You want to know what pressure brings the lattice parameter b of Sc2AlIn3N6 (P1) to 5.97 Å, give or take 0.01 Å. I find out with PBEsol in SIESTA 5.4.2. Keep in mind that the setup allows 0, 2.5, 5 and 7.5 GPa and nothing else.

The first result, at 5 GPa, is 5.94 Å.

The value so far is too low. Since pressure usually shortens the lattice parameters, I move to 2.5 GPa, which gives 5.97 Å. That result is close enough to 5.97 Å, and the search ends after two runs.